Finding one of the crystals that contain titanium with the wanted minimum optical phonon frequency

Which of 15 crystals that contain titanium has a minimum optical phonon frequency of 185.27 cm⁻¹, within 9.00 cm⁻¹? To answer this, we calculated the minimum optical phonon frequency of the candidates one at a time, with PBEsol in the unnamed code. For each of the candidates, the bulk modulus is available from previous calculations, as shown below.

| candidate | bulk modulus (GPa) |
|---|---|
| BaTiO3 (R3m) | 122.8 |
| BaTiSe3 (cubic perovskite) | 67.5 |
| TiTaW2Si4 (Pmm2) | 197.6 |
| Ti3TaSi4 (Pmm2) | 158.6 |
| Ti4C3N (Pm-3m) | 278.1 |
| Ti3CN2 (P-3m1) | 289.1 |
| TiAl4Cu (I4/mmm) | 82.6 |
| TiVAs (P4/nmm) | 131.8 |
| Ti3TaCN3 (P-6m2) | 245.7 |
| Ti3MoSi4 (Pmm2) | 159.6 |
| Ti3MoSi2 (P-3m1) | 174.5 |
| Ti6SiGe2 (P-62m) | 144.4 |
| Ti3Cu2Mo (P-3m1) | 158.4 |
| TiAlCoRu (F-43m) | 216.9 |
| TiVN (P4/nmm) | 244.5 |

Among crystals that contain titanium, a higher bulk modulus has generally gone together with a higher minimum optical phonon frequency in earlier results, so the search was steered accordingly.

The first candidate was Ti3TaCN3, whose minimum optical phonon frequency came out as 130.61 cm⁻¹.

The result was too low. We therefore chose a candidate with a higher bulk modulus, Ti3CN2 with 289.1 GPa, and obtained 183.24 cm⁻¹.

With this result the sought crystal had been found, and no further candidates were examined.